### Finding the pressure that gives Y2GaInO6 (R3) a chosen density

For Y2GaInO6 (R3), the density depends on the pressure. The search seeks a density of 6.41 g/cm³, within 0.03 g/cm³. The calculations use Quantum ESPRESSO 7.5 with PBEsol. Runs can be made at 0, 4, 8, 12 and 16 GPa only.

At 8 GPa, the first result is 6.28 g/cm³.

So far the value was too low. The search moved to 12 GPa because pressure raises the density. This run gave 6.41 g/cm³.

This is close enough to the target. The search took two runs in all.